Finding the biaxial strain in the (001) plane that gives InBSb2 (P-4m2) a chosen density

We want the density of InBSb2 (P-4m2) to come to 5.90 g/cm³, give or take 0.01 g/cm³, by changing the biaxial strain in the (001) plane. Each run is a calculation with r2SCAN in VASP. Only the following settings are available for runs: -2, -1, 0, +1 and +2 %.

We begin at +2 % and obtain 5.76 g/cm³. The value so far is too low. Since stretching a crystal usually lowers its density, the next setting should be +1 %. The run at +1 % gives 5.83 g/cm³. From a straight line through the last two points we estimate 0.0 %. The closest setting available is 0 %, giving 5.90 g/cm³. With 5.90 g/cm³ at 0 %, the target is met. In total we needed three runs.